Which of 9 crystals of space group R-3m had a degree of spin polarisation near the Fermi level of 74 %, within 2 %? To find out, we calculated the degree of spin polarisation near the Fermi level of one candidate at a time, using PBE in FLEUR. As a first step, done beforehand, the crystal structures had been relaxed with LDA.

The table below lists the mean atomic mass of each candidate, which was already known before the search.

\begin{tabular}{lr}
\hline
candidate & mean atomic mass (u) \\
\hline
TaCrC2 & 64 \\
NaSmS2 & 59 \\
CoNiPt2Si2 & 94 \\
FeW3 & 152 \\
CoPt & 127 \\
NiPt & 127 \\
Sm2YZn4Cd & 95 \\
MnW3 & 152 \\
NiPd & 83 \\
\hline
\end{tabular}

Among crystals of space group R-3m, a higher mean atomic mass had mostly gone together with a lower degree of spin polarisation near the Fermi level in earlier results. This pattern helped us decide which candidate to try.

1. The first candidate was Sm2YZn4Cd, and its degree of spin polarisation near the Fermi level came out as 70 %.
2. This was too low, so next we chose a crystal with a lower mean atomic mass: CoNiPt2Si2, whose mean atomic mass is 94 u. It gave 52 %.
3. Against the rule of thumb, CoNiPt2Si2 took us further from the target. This showed that the mean atomic mass alone did not decide the result, and the search went on. Since the value was too low, the next candidate needed a lower mean atomic mass. We took NaSmS2 (59 u), which gave 100 %.
4. A straight line through the last two results put the target at a mean atomic mass of about 78 u. Of the candidates left, NiPd came nearest (83 u), and it gave 75 %.

The value lay within the tolerance, so this crystal was the one, and the search was complete after four runs.